SnSe2 (single layer): vary biaxial strain in its plane until the band gap is 1.605 eV (tolerance 0.009 eV). Calculated with HSE06 using VASP. Geometry from a prior relaxation with PBEsol. Runs are available only at 0, +1.5, +3 and +6 %.

Run 1, at +6 %: 1.679 eV. Result of the first run is above the target. That run already sat at the limit of the range, so the search can only move one way. +1.5 % gives 1.556 eV. A line through the last two results gives about +3.3 %. Nearest setting is +3 %, result 1.606 eV. That meets the tolerance. No further runs needed.